The search covers 9 crystals with the fluorite structure. Target: an elastic constant C11 of 207.4 GPa, within 10.0 GPa. Each candidate is calculated in turn, with SevenNet-l3i5 in SevenNet 0.13.0. Earlier calculations supply the formation energy for each candidate. The table below gives them.

| candidate | formation energy (eV/atom) |
|---|---|
| TiO2 | -2.757 |
| NiCu2 | 0.376 |
| ZrO2 | -3.279 |
| PtW2 | 0.660 |
| HfO2 | -3.471 |
| CoMo2 | 0.580 |
| CoSi2 | -0.494 |
| NiW2 | 0.680 |
| SnO2 | -1.395 |

Earlier results for crystals with the fluorite structure show a trend. Those with a higher formation energy mostly have a lower elastic constant C11. This guides the choice.

PtW2 is calculated first. It gives 172.6 GPa.

This undershoots. The search turns to NiCu2, whose formation energy is lower at 0.376 eV/atom. The result is 129.8 GPa.

Against expectation, NiCu2 moved the result away from the target. The formation energy does not explain everything. To bring the value up, the search moved to a lower formation energy: CoSi2, with -0.494 eV/atom, gave 202.6 GPa.

This is the crystal sought. The search ends.